The aim was to find the share of As replaced by P that brings the volume per atom of AlGaSbAs (P3m1) to 24.60 Å³, within 0.07 Å³. I calculated it with PET-MAD-S 1.6+D3(BJ) in UPET 0.3.1. I can only run the calculation at the following settings: 0, 33.3, 66.7 and 100 %.

My first run was at 0 %, and the result is 25.46 Å³. My first run used a setting at one end of the range, and its value came out too high. That leaves only the settings on one side, so I ran 66.7 % next. It gives 24.56 Å³. With this result the search is finished, after two runs in total. Interpolated between the runs, the value of exactly 24.60 Å³ lies at about 63.7 %.